This search addresses the share of Te replaced by Se at which MgTe (wurtzite) attains a density of 3.494 g/cm³ (tolerance 0.020 g/cm³), using VASP at the PBEsol level. Calculations were restricted to 0, 16.7, 66.7, 83.3 and 100 %.

A value of 3.775 g/cm³ results from the initial calculation at 0 %.

The value from the first run at an extreme setting was found to be too high, which left settings on one side only. 66.7 % was taken next and gave 3.499 g/cm³.

With this value, the target of 3.494 g/cm³ is reached within the tolerance after two runs, and the search was stopped.